# Searching crystals of three elements for a target band gap

The target is a band gap of 0.53 eV, with a tolerance of 0.06 eV. There are 13 crystals of three elements to choose from. Each band gap comes from an AM05 calculation in Quantum ESPRESSO 7.5. Geometries were taken from a PBEsol relaxation done beforehand. Each candidate has a known mean atomic mass. These values are listed here.

```
candidate,structure,mean atomic mass (u)
LaSeO,Cmce,77.96
TaAlC2,P3m1,57.99
K2PdC2,P-3m1,41.73
Ti4Si3Ge,P2/m,43.54
NaNbS2,P6_3/mmc,45.00
In2BiP,P4mm,117.40
Sc5Al3N8,Cmm2,26.11
Sc2GaN3,Immm,33.61
CaAuAs,P6_3mc,103.99
LiTaF3,P6_3/mmc,48.98
Ga2SbAs,P-4m2,84.03
AlGa3P4,R3m,45.01
AsP2N5,Cm,25.86
```

For crystals of three elements, earlier data link mean atomic mass and band gap in opposite directions. A higher mean atomic mass mostly comes with a smaller band gap. The search follows this link. The search starts with LiTaF3. The result is 0.00 eV. The last result is too low. A lower mean atomic mass should help, so Sc5Al3N8 (26.11 u) is calculated. It gives 0.50 eV. The search is complete after two runs. This crystal meets the target.